Calculations with PBEsol+D3(BJ), performed in VASP, are used to locate the thickness of a hydrogen-capped film with (10-10) faces at which SiC (wurtzite) has a band gap of 2.51 eV, within 0.04 eV. Before these calculations, the structures were relaxed with a different method, PBE. Calculations are available only at the following settings: 5.4, 8, 10.7 and 13.4 Å.

Starting at 10.7 Å gives a value of 2.61 eV.

The result is too high. To learn which way the value moves, a second calculation is made at 8 Å, which returns 2.84 eV.

The change was in the wrong direction, and the next calculation is placed on the other side, at 13.4 Å. The result is 2.48 eV.

The value is acceptably close to 2.51 eV, and no further runs are required.